Task: find, among 14 crystals that contain phosphorus, a crystal whose band gap is 2.497 eV (tolerance 0.100 eV). Method: revPBE, program: GPAW 26.7.0, one candidate per run. Before these calculations, the structures were relaxed with PBEsol. The following table lists the mean atomic mass of the candidates, which is known beforehand.

| candidate | mean atomic mass (u) |
|---|---|
| NbWAsP3 (Cm) | 74.10 |
| LiPSe2 (C2/m) | 48.96 |
| Ge3Sn3P8 (P-6) | 58.70 |
| Al4In8SbAsP10 (Cm) | 63.87 |
| NaMnP (P4/nmm) | 36.30 |
| Ge3Sn3P2N6 (P-6) | 51.43 |
| Al5In3Sb4As2P2 (Cm) | 73.64 |
| B6P (R-3m) | 13.69 |
| CeAg2P2 (P4/nmm) | 83.56 |
| Al4Sb2AsP (Pm) | 57.17 |
| MgSiP2 (I-42d) | 28.58 |
| AlGa2AsP2 (P3m1) | 50.55 |
| AlPO4 (I-4) | 20.33 |
| In6AsP5 (C222) | 76.56 |

The choice is guided by earlier results for crystals that contain phosphorus: in these, a higher mean atomic mass mostly comes with a smaller band gap.

First candidate: NaMnP, with 0.000 eV. The last result is too low, so the next candidate has a lower mean atomic mass: B6P, with 13.69 u. It gives 2.490 eV. The result is within the tolerance, so this is the crystal that was looked for.